For Si5Ge6Pb (P3m1), we look for the pressure that brings the density to 4.77 g/cm³, to within 0.01 g/cm³, using r2SCAN calculations in GPAW. For this, the options are 0, 0.5, 1 and 1.5 GPa, with nothing outside that list.

Run one is at 0 GPa and comes out at 4.75 g/cm³. The current value is too low. It is known that pressure raises the density, so 1 GPa is the sensible next setting. It gives 4.81 g/cm³. A linear estimate from the last two runs points to about 0.33 GPa. The closest setting we can use is 0.5 GPa, and it gives 4.78 g/cm³. This result is within tolerance, and the search is done.